For MoTeSe (single layer), the lattice parameter b is to be brought to 6.284 Å within 0.030 Å by choosing the share of Te replaced by S. Runs use SevenNet-l3i5 in SevenNet. The choice is restricted to 0, 25, 50, 75 and 100 %.

The first run, at 25 %, gives 6.173 Å. That is too low, and one run does not show which way to go. A second run at 75 % gives 5.916 Å. Drawing a straight line through the last two results puts the target near 3 %. At 0 %, the nearest available, the value is 6.303 Å. 0 % is the answer, with 6.303 Å. In total the search used three runs.